The task is to find, among 16 films that contain magnesium, a crystal whose work function is 3.5 eV within 0.1 eV. The calculations use PBEsol in GPAW 26.7.0. They are done one candidate at a time. Previous calculations already give one property for each candidate. That property is the mean nearest-neighbour distance. The table shows it.

| candidate | crystal structure | film | mean nearest-neighbour distance (Å) |
|---|---|---|---|
| MgFeF4(010) | Cmmm | 6.8 Å | 1.96 |
| Mg2Cu3Si(10-10) | P6_3/mmc | 8.6 Å | 2.52 |
| MgCuBi(110) | half-Heusler | 4.5 Å | 2.60 |
| Li2Mg3Au(10-10) | P-3m1 | 4.0 Å | 2.79 |
| Mg3Ni2O5(001) | – | 10 Å, Ni at the surface | 2.07 |
| Mg3Si2Pb(111) | – | 15 Å, Pb at the surface | 2.76 |
| MgSc(110) | CsCl type | 5.0 Å | 3.01 |
| MgMn2InGe2(100) | – | 8 Å, In at the surface | 2.55 |
| MgScPt2(111) | – | 8 Å, Pt at the surface | 2.74 |
| Li5Mg(10-10) | P-62m | 13.7 Å | 3.00 |
| MgPd3(111) | Cu3Au type | 4.5 Å | 2.73 |
| LiMgPdSn(110) | F-43m | 4.5 Å | 2.69 |
| MgNi(110) | CsCl type | 10.6 Å | 2.56 |
| MgZn3O4(010) | Amm2 | 3.9 Å | 1.90 |
| MgAl2Cu(010) | Cmcm | 13.8 Å | 2.53 |
| MgAu(110) | CsCl type | 11.5 Å | 2.79 |

For films that contain magnesium, mean nearest-neighbour distance and work function tend to move in opposite directions. A larger mean nearest-neighbour distance mostly means a smaller work function. This trend steers the search. Starting with MgNi(110), we obtain 4.1 eV. The last result is too high. So the next candidate has a larger mean nearest-neighbour distance: Li2Mg3Au(10-10), at 2.79 Å. It gives 2.8 eV. Linear estimate from the last two results: mean nearest-neighbour distance about 2.67 Å. Closest remaining candidate LiMgPdSn(110) (2.69 Å) gives 3.9 eV. Drawing a straight line through the last two results gives about 2.73 Å for the mean nearest-neighbour distance. Of those left, MgPd3(111) (2.73 Å) is nearest: 4.8 eV. The result for MgPd3(111) moved away from the target, against the rule of thumb. So the mean nearest-neighbour distance is not all that counts. The search continues. We are above the target. We pick a crystal with a larger mean nearest-neighbour distance. That is Mg3Si2Pb(111), with 2.76 Å, and it gives 3.4 eV. The target was 3.5 eV. This crystal meets it, so the search stops here.